I looked for the pressure at which the volume per atom of ZnCd2PbSe4 (P3m1) comes to 27.846 Å³, within 0.200 Å³, using PBE in VASP. The available settings for runs are 0, 1.5, 3, 4.5 and 6 GPa, and no others.

At 0 GPa, the first run gives 30.421 Å³.

The value so far is too high. Since pressure lowers the volume per atom, the next run was 1.5 GPa, which gave 29.374 Å³.

From a straight line through the last two points, the target falls at about 3.7 GPa. At 3 GPa, the nearest setting, the result is 28.494 Å³.

The linear estimate from the last two runs is about 4.1 GPa. The closest setting available is 4.5 GPa, giving 27.729 Å³.

This meets the target of 27.846 Å³ within the tolerance, and the search stops after four runs.

Below is each run mentioned so far, in the sequence in which it was carried out.

\begin{tabular}{lr}
\hline
pressure (GPa) & volume per atom (Å³) \\
\hline
0 & 30.421 \\
1.5 & 29.374 \\
3 & 28.494 \\
4.5 & 27.729 \\
\hline
\end{tabular}